The target is a density of states near the Fermi level of 0.239 states/eV per atom for AlIr (CsCl type), within 0.010 states/eV per atom. The setting to vary is the thickness of a film with (110) faces. Each run uses PBEsol in VASP. The available settings are 6.3, 10.6, 14.8 and 19 Å, and no others.

Start at 14.8 Å. The result is 0.266 states/eV per atom. Too high, and one run gives no direction. A second run follows at 10.6 Å. It gives 0.323 states/eV per atom. The last step went the wrong way. The next run is at 19 Å, on the other side. It gives 0.236 states/eV per atom. The search ends here. At 19 Å, the value is 0.236 states/eV per atom, within the tolerance.

For reference, the table below shows each run in turn.

```
thickness (Å)  DOS within 0.2 eV of the Fermi level (states/eV per atom)
14.8                                                               0.266
10.6                                                               0.323
19                                                                 0.236
```